Identifying a crystal with the target band gap among crystals that contain gallium

We search 12 crystals that contain gallium for a band gap of 1.75 eV, within 0.07 eV, with one PBEsol calculation in Quantum ESPRESSO per candidate.

Earlier calculations give the following values of mean nearest-neighbour distance for the candidates.

```
candidate           mean nearest-neighbour distance (Å)
Sc2Ga3InN6 (P-3m1)                                2.170
ScGa5N6 (P-4m2)                                   1.965
Ti2GaN (R3m)                                      2.235
GaIn3SbAs3 (Pm)                                   2.579
KGa2In (Heusler)                                  3.116
BaGaGeH (P3m1)                                    2.142
AlGa4SbAs4 (I-4m2)                                2.479
YGa (Cmcm)                                        2.797
ZnAlGa3CdO8 (R3m)                                 1.966
GaCu2BS4 (I-4)                                    2.062
YGa2N3 (Immm)                                     2.124
Zn4GaRe (F-43m)                                   2.571
```

The choice uses the trend found earlier for crystals that contain gallium: a larger mean nearest-neighbour distance mostly comes with a smaller band gap.

Ti2GaN comes first and gives 0.00 eV. This is too low, so a crystal with a smaller mean nearest-neighbour distance follows: ScGa5N6 (1.965 Å), which gives 1.77 eV. This crystal matches the target of 1.75 eV within tolerance and is the one sought, found after two runs.